This section looks for a minimum direct gap of 2.64 eV, within 0.30 eV, among 13 crystals that contain fluorine. We compute the minimum direct gap of each candidate separately, with HSE06@PBE in GPAW 26.7.0. Before these calculations, the structures were relaxed with a different method, PBEsol.

Each candidate is listed below with its known mean atomic mass.

\begin{tabular}{lr}
\hline
candidate & mean atomic mass (u) \\
\hline
Sr3CdF8 (C2/m) & 43.94 \\
TlF (rock salt) & 111.69 \\
KBrF4 (I4/mcm) & 32.50 \\
MgF2 (fluorite) & 20.77 \\
PbIF (P4/nmm) & 117.70 \\
CsAlF4 (I-4m2) & 39.31 \\
SrClF (P6\_3/mmc) & 47.36 \\
CsCdF3 (cubic perovskite) & 60.46 \\
SnF2 (fluorite) & 52.24 \\
Zr3PbO4F6 (Fm-3m) & 47.06 \\
CaCdF4 (Cmmm) & 38.08 \\
AlF3 (R-3c) & 20.99 \\
LaH2F (P4/mmm) & 39.98 \\
\hline
\end{tabular}

Among crystals that contain fluorine, earlier results link a higher mean atomic mass to a smaller minimum direct gap in most cases. This guides the search.

Zr3PbO4F6 is calculated first. It gives 5.06 eV.

Too high. The next candidate should have a higher mean atomic mass. CsCdF3, at 60.46 u, gives 6.76 eV.

For CsCdF3, the value moved away from the target, contrary to the rule of thumb. The mean atomic mass alone does not decide the result. We continue. Since the result is too high, TlF comes next. Its mean atomic mass of 111.69 u is higher. The calculation gives 2.88 eV.

This is the crystal that was sought.